## Strain along [010] under uniaxial stress needed for a chosen density in MgSiO3 (Cmcm)

At which strain along [010] under uniaxial stress does the density of MgSiO3 (Cmcm) reach 4.109 g/cm³, within 0.005 g/cm³? Calculations with PBEsol in the unnamed code are used to find out. For this, the options are -1, 0, +1 and +2 %, with nothing outside that list.

We start at 0 %, which gives 4.076 g/cm³. So far the result is too low, and stretching a crystal usually lowers its density. That points to −1 %, and the run there gives 4.106 g/cm³. That is within tolerance of the target, so the search stops here after two runs.